**Searching crystals that contain sodium for a given formation energy**

Our goal is to find, among 11 crystals that contain sodium, a crystal with a formation energy of -1.94 eV/atom, to within 0.10 eV/atom. The formation energy is calculated with r2SCAN+D3(BJ)-ATM in the unnamed code, one candidate at a time.

Earlier calculations give us the mean nearest-neighbour distance of every candidate, as listed here:

| candidate | mean nearest-neighbour distance (Å) |
|---|---|
| NaYO2 (R-3m) | 2.338 |
| NaLaZr2O6 (Imm2) | 2.144 |
| Na2LiCuSe2 (P-6m2) | 2.626 |
| CsNaPdI2Br4 (I-4m2) | 2.828 |
| NaMgBO3 (C2/c) | 1.675 |
| NaAlTe2 (Amm2) | 2.769 |
| NaY2CuS4 (Cmcm) | 2.546 |
| NaMoSO (R3m) | 2.273 |
| KNaY4Cu2S8 (Amm2) | 2.560 |
| KNaNb2O6 (R3m) | 2.040 |
| NaLaZr2O6 (Amm2) | 2.133 |

We can use a trend from earlier results: among crystals that contain sodium, the mean nearest-neighbour distance and the formation energy mostly rise together. So when the formation energy should be higher, we pick a candidate whose mean nearest-neighbour distance is larger. First up is CsNaPdI2Br4, with a formation energy of -1.15 eV/atom. The result exceeds the target, so a smaller mean nearest-neighbour distance is needed. NaY2CuS4 has 2.546 Å and gives -1.96 eV/atom. That settles it: this is the crystal we were looking for, found after two runs.